Which of 15 crystals that contain fluorine has a volume per atom of 14.750 Å³, within 0.500 Å³? We answer this by calculating the volume per atom of one candidate after another with PBEsol in VASP. The mean atomic mass, known beforehand for all candidates, is given in the table below.

| candidate | structure | mean atomic mass (u) |
|---|---|---|
| YAl3F12 | Im-3m | 24.86 |
| K3LiF4 | Pm-3m | 25.03 |
| TlF | rock salt | 111.69 |
| CsCrF3 | C2/m | 48.38 |
| CsHClF | Ima2 | 47.09 |
| Tl6SiGeF14 | Cmmm | 72.41 |
| MnAg2F4 | I4/mmm | 49.52 |
| InAsOF5 | C2/m | 37.59 |
| Rb2MgZnF6 | P4/mmm | 37.46 |
| Li4AgF5 | I4/mmm | 23.06 |
| CsNbF6 | R-3 | 42.48 |
| LaTeF | P4/nmm | 95.17 |
| Rb2SiF6 | Fm-3m | 34.78 |
| RbNaF2 | R-3m | 36.61 |
| CoF2 | P4_2/mnm | 32.31 |

The choice of candidates follows a trend from earlier results for crystals that contain fluorine: a higher mean atomic mass mostly comes with a larger volume per atom.

The first candidate is Tl6SiGeF14, with a calculated volume per atom of 16.636 Å³. The value is too high. We therefore turn to MnAg2F4, whose mean atomic mass is lower at 49.52 u, and obtain 14.454 Å³. This crystal is therefore the one sought, found after two runs.